### Biaxial strain in the (0001) plane required for a target minimum direct gap in TiSi6C7 (R3m)

This memo describes a search for the biaxial strain in the (0001) plane at which TiSi6C7 (R3m) has a minimum direct gap of 0.80 eV, within 0.01 eV. Each run is a calculation with GFN1-xTB in tblite 0.8.0. The structures used here come from an earlier relaxation with PBEsol. Runs are possible at -1.5, -0.75, 0, +0.75 and +1.5 % and at no other setting.

The first run, at 0 %, gives 0.84 eV. That is above the target, but one point does not tell which way to go. A run at −1.5 % gives 0.76 eV. A linear estimate from the last two runs puts the target at about −0.75 %. We run the nearest available setting, −0.75 %, and get 0.80 eV. With this result inside the tolerance, the search for 0.80 eV is complete after three runs.